# Searching among films that contain tantalum for a given ionisation energy

Task: among 8 films that contain tantalum, find one with an ionisation energy of 6.276 eV ± 0.100 eV. Each candidate is calculated separately with HSE06 in the unnamed plane-wave code. Table: band gap of each candidate, from earlier calculations.

```
candidate       crystal structure    film  band gap (eV)
TaZn2N3(100)               Cmc2_1   9.7 Å          3.482
LaTaO4(110)                Cmc2_1  11.4 Å          5.597
ScTaO4(110)                  P2/c  11.0 Å          4.912
TaGaO4(001)                  P2/c  12.4 Å          4.646
SrTa2O6(10-11)              P-31m  10.4 Å          5.991
ScZrTaO6(100)              P4_2nm   7.2 Å          5.050
ScHfTaO6(100)              P4_2nm   4.8 Å          5.616
YTaO4(110)                   C2/c  14.2 Å          5.229
```

In earlier results for films that contain tantalum, band gaps and ionisation energies mostly rise together: a larger band gap, a higher ionisation energy. The selection follows this trend. The first candidate is TaGaO4(001), with an ionisation energy of 7.948 eV. Since that is too high, TaZn2N3(100), with a smaller band gap of 3.482 eV, is next. Result: 6.234 eV. It meets the target 6.276 eV, and the search ends with this crystal.